Goal: find, among 13 crystals of four elements, a crystal whose formation energy is -2.1993 eV/atom within 0.1000 eV/atom. Calculations use PBEsol in VASP, one candidate at a time. Known mean nearest-neighbour distances of the candidates, taken from earlier calculations:

```
candidate,mean nearest-neighbour distance (Å)
BaNi2Sb2O8 (R-3),2.01
Ba2Zr3PbO9 (P4/mmm),2.26
LiZnPO4 (I-4),1.67
Ti2Nb3VN6 (P3m1),2.12
Mg3Cd2Se2S3 (R3m),2.50
Cu4AgAu3Sn4 (Amm2),2.67
ZnBeSi2As4 (I-42m),2.29
Ba3HfSnO7 (I4mm),2.24
NbW2Si3Ge3 (I4mm),2.65
Cd5TeSe2S2 (R-3m),2.78
SrCoNO2 (P4/mmm),2.01
Ba2InSbTe5 (Cmc2_1),2.98
LaCuSO (P4/nmm),2.36
```

For crystals of four elements, past results show a larger mean nearest-neighbour distance usually together with a higher formation energy. Candidates are picked accordingly. First candidate: NbW2Si3Ge3, with a formation energy of -0.2971 eV/atom. Too high. Next is BaNi2Sb2O8, which has a smaller mean nearest-neighbour distance (2.01 Å), giving -1.3729 eV/atom. The result lies above the target, so the search moves to a smaller mean nearest-neighbour distance. LiZnPO4, at 1.67 Å, gives -2.2119 eV/atom. LiZnPO4 meets the target with -2.2119 eV/atom, after three runs.